# Finding the strain along [100] under uniaxial stress that gives Y3Sc2InN6 (P2/m) the wanted volume per atom

We look for the strain along [100] under uniaxial stress at which Y3Sc2InN6 (P2/m) has a volume per atom of 13.106 Å³, within 0.010 Å³, and run PBEsol calculations in Quantum ESPRESSO to find it. Only -1.5, -0.75, 0, +0.75 and +1.5 % are available as settings for the runs.

Starting at 0 %, we obtain 13.002 Å³. With the value too low, we turn to +0.75 %, because stretching a crystal usually gives it more volume. This run gives 13.056 Å³. The linear estimate from the last two runs points to about +1.44 %, so we run the nearest setting, +1.5 %, and get 13.113 Å³. With this result inside the tolerance, the search is complete.

Here are all of these runs in one table, in the order we ran them.

```
strain (%)  volume per atom (Å³)
0                         13.002
0.75                      13.056
1.5                       13.113
```